# Finding the biaxial strain in the (001) plane that gives AlGaIn2O6 (Cm) a chosen in-plane stress

At which biaxial strain in the (001) plane does the in-plane stress of AlGaIn2O6 (Cm) reach 4.127 GPa, within 0.400 GPa? Calculations with PBEsol in VASP 6.6.1 answer this. Only -2, -1, +1 and +2 % are possible as settings for the runs.

Starting at +1 %, the calculation gives 2.218 GPa.

The current result is too low, and more stretching needs more tensile stress. The search therefore continues with +2 %, which gives 4.177 GPa. This is within the tolerance, and the search ends after two runs.